Goal: find which of 11 crystals that contain boron has a band gap of 3.429 eV, within 0.100 eV. We calculate the band gap one candidate at a time with rMS-RPBEl in VASP. From earlier calculations we already know the volume per atom for every candidate. Here they are:

| candidate | structure | volume per atom (Å³) |
|---|---|---|
| Ga3InBSb5 | R3m | 28.3 |
| LiAgB2S4 | I-4 | 15.8 |
| GaBN2 | P3m1 | 8.7 |
| Ga3InBBi5 | R3m | 31.6 |
| LiBS2 | I-42d | 15.1 |
| ScBN2 | P3m1 | 10.5 |
| AlBN2 | P3m1 | 8.4 |
| Al2BP3 | Imm2 | 17.6 |
| AgBS2 | I-42d | 16.3 |
| InBN2 | P3m1 | 10.7 |
| Ga2BP3 | Imm2 | 17.3 |

Earlier results for crystals that contain boron show that those with a larger volume per atom mostly have a smaller band gap, which helps pick the next candidate. We started with InBN2. Its band gap comes out at 0.804 eV. That falls short. Trying a smaller volume per atom with AlBN2 (8.4 Å³) gives 4.568 eV. From a straight line through the last two results, we'd want a volume per atom near 9.1 Å³. GaBN2 comes nearest (8.7 Å³) and gives 3.395 eV. That matches 3.429 eV within the tolerance, so this is our crystal.